My goal was to find, among 11 crystals of space group C2, one whose minimum direct gap comes to 4.326 eV within 0.200 eV. I ran LAK calculations in VASP for one candidate at a time. The crystal structures I started from were relaxed with PBE.

The mean atomic mass is already known for every candidate, and I list it below.

| candidate | mean atomic mass (u) |
|---|---|
| SiGeO4 | 27 |
| InB3O6 | 24 |
| Ge3Pb2C5 | 69 |
| Ti3Se2O4 | 41 |
| MgHfSi2O7 | 34 |
| SiGe3O8 | 31 |
| Sn3Pb2C5 | 83 |
| Si3Pb2C5 | 56 |
| LuInSi2O7 | 42 |
| LuScSi2O7 | 35 |
| NaGaP2S7 | 34 |

I chose with one rule in mind: for crystals of space group C2, earlier results show the mean atomic mass and the minimum direct gap mostly move in opposite directions, so a higher mean atomic mass points to a smaller minimum direct gap.

The first candidate was Sn3Pb2C5. Its minimum direct gap is 0.209 eV. As the last result was too low, the search moved to a lower mean atomic mass and took Ti3Se2O4 (41 u), giving 1.794 eV. That was too low. I tried SiGeO4 next, with a mean atomic mass of 27 u, which is lower, and found 5.297 eV. Following a straight line through the last two results, the target lies at a mean atomic mass of about 31 u. The nearest crystal left is SiGe3O8 (31 u), and its result was 4.309 eV. So this one fits, and I did not need to look further.